Dependence of the density of Ta3WS8 (Imm2) on biaxial strain in the (010) plane

At which biaxial strain in the (010) plane does the density of Ta3WS8 (Imm2) come to 7.86 g/cm³, within 0.03 g/cm³? The question is addressed by calculations with PBE+D3(BJ), carried out in VASP. Runs can be carried out at -2.4, -1.2, 0, +1.2 and +2.4 %, and at no other settings.

A first calculation is made at 0 % and gives 7.51 g/cm³.

It is known that stretching a crystal usually lowers its density. With the current value too low, the search therefore continues at -2.4 %, where the result is 7.84 g/cm³.

This lies within the tolerance, and the search ends.